ScH2 (fluorite): biaxial strain in the (001) plane needed for a given volume per atom

Target: volume per atom of 9.32 Å³ for ScH2 (fluorite), within 0.02 Å³. Setting to vary: biaxial strain in the (001) plane. Calculations with r2SCAN in GPAW. We can compute at 0, +1, +2 and +3 % and at no other settings.

First calculation at 0 % gives 8.98 Å³.

So far the value is too low. We know that stretching a crystal usually gives it more volume. That points to +2 %, which gives 9.22 Å³.

By a straight line through the last two points, the target lies at about +2.8 %. The run at +3 %, the closest setting available, gives 9.33 Å³.

Close enough to 9.32 Å³. Search done after three runs.